Goal: find which of 13 crystals that contain boron has a transverse speed of sound of 3.86 km/s, within 0.10 km/s. We calculate the transverse speed of sound one candidate at a time with PET-OMat-S in UPET.

The volumes per atom of the candidates come from earlier calculations and are listed below.

| candidate | structure | volume per atom (Å³) |
|---|---|---|
| Zr2NbMoB8 | Pmmm | 9.656 |
| FeCo2NiB4 | Amm2 | 7.866 |
| Zr2TaMoB8 | Pmmm | 9.615 |
| InBPN | P3m1 | 14.117 |
| La3Fe4Ru4B6 | Fmm2 | 13.198 |
| ZrB | rock salt | 14.754 |
| AlB3Bi2As2 | Cm | 19.741 |
| FeCo2NiB2 | Cm | 8.767 |
| Hf4TiB5 | Immm | 13.638 |
| Ga2InBAs4 | P3m1 | 22.647 |
| ZrNbB4 | Immm | 9.792 |
| TiTaVB3 | Imm2 | 11.185 |
| ZrTi3B8 | P6/mmm | 9.038 |

Within crystals that contain boron, earlier results show that a larger volume per atom mostly means a lower transverse speed of sound. The search relies on this rule for these crystals only. The calculation for Ga2InBAs4, our first pick, gives 2.52 km/s. The result lies below the target. Next is AlB3Bi2As2, whose volume per atom is smaller (19.741 Å³), and it yields 2.63 km/s. That is too low, so we move to a crystal with a smaller volume per atom: ZrB, at 14.754 Å³. It gives 3.08 km/s. Below target, so a smaller volume per atom is next: TiTaVB3 (11.185 Å³) gives 3.72 km/s. From the last two results, a straight line places the target at a volume per atom of about 10.404 Å³. ZrNbB4, with 9.792 Å³, lies closest and yields 5.83 km/s. The search stops here after five runs. The results so far and the search rule put the wanted volume per atom between 9.792 Å³ and 11.185 Å³, but none of the untried candidates falls in that range. The closest result is 3.72 km/s for TiTaVB3.